Which of 12 crystals of four elements has a density of 5.94 g/cm³, within 0.10 g/cm³? We answer this by calculating candidates one by one with PBEsol in Quantum ESPRESSO.

Below we list the mean atomic mass of all candidates, which is already known.

| candidate | structure | mean atomic mass (u) |
|---|---|---|
| AlGa2As2P | I-4m2 | 57.87 |
| ZrSi3Ge2C2 | R3m | 43.10 |
| SrCoPO2 | P4/mmm | 41.91 |
| Ca2ZrSnO6 | P4/mmm | 38.61 |
| YSc2InN4 | I-4m2 | 43.71 |
| CdPbSeS | R3m | 107.66 |
| CaRu2GeO6 | Fm-3m | 41.08 |
| Ba2FeCuO6 | Fm-3m | 49.00 |
| Li2TiSiO5 | P4/nmm | 18.87 |
| Sc2Al2GaN5 | Imm2 | 28.36 |
| Cd5TeSe2S2 | I-4m2 | 91.17 |
| In5Cu3Sn3Sb | Amm2 | 103.55 |

Earlier results for crystals of four elements show that those with a higher mean atomic mass mostly have a higher density. This guides the choice of the next candidate.

1. A first calculation for ZrSi3Ge2C2 yields a density of 4.82 g/cm³.
2. The value lies below the target, so the next candidate should have a higher mean atomic mass. We choose Ba2FeCuO6 (49.00 u) and obtain 6.75 g/cm³.
3. A linear estimate from the last two results suggests a mean atomic mass near 46.52 u. The closest remaining candidate is YSc2InN4, at 43.71 u, which yields 5.88 g/cm³.

This is the crystal that was sought, so the search ends here.